Which of 13 crystals that contain rhodium has a longitudinal speed of sound of 5.34 km/s, within 0.06 km/s? Candidates are calculated one at a time, using PBE in VASP.

Each candidate has a mean nearest-neighbour distance from earlier calculations. These are listed below.

| candidate | structure | mean nearest-neighbour distance (Å) |
|---|---|---|
| Co3Rh | Cu3Au type | 2.56 |
| Y2ZnRh | P4/mmm | 3.01 |
| Al2CuRh | P4/mmm | 2.60 |
| AlRh | CsCl type | 2.60 |
| Al2RhIr | P4/mmm | 2.60 |
| RhIrO4 | Cmmm | 1.97 |
| Rh3Ge | Cu3Au type | 2.72 |
| Al4Co3Rh | Im-3m | 2.51 |
| CuRh | Pmma | 2.60 |
| Na2LiRh3O6 | C2/m | 2.14 |
| MgZnRh4O8 | F-43m | 2.04 |
| Al3Ni2Rh | P-3m1 | 2.53 |
| NiRh3 | Cu3Au type | 2.67 |

For crystals that contain rhodium, mean nearest-neighbour distance and longitudinal speed of sound tend to move in opposite directions. Earlier results show a larger mean nearest-neighbour distance mostly paired with a lower longitudinal speed of sound. This steers the choice.

The first candidate is Al3Ni2Rh. Its longitudinal speed of sound comes out at 6.00 km/s. The result is too high. Next is Rh3Ge, with a larger mean nearest-neighbour distance (2.72 Å). It gives 5.16 km/s. A straight line through the last two results points to a mean nearest-neighbour distance of roughly 2.68 Å. Among those left, NiRh3 is nearest with 2.67 Å. Its result is 5.94 km/s. The search is complete, with three runs made in total. It did not find the wanted crystal. Its mean nearest-neighbour distance should be between 2.67 Å and 2.72 Å, judging by the results and the search rule. The untried candidates all lie outside that range. Rh3Ge's result of 5.16 km/s was the closest.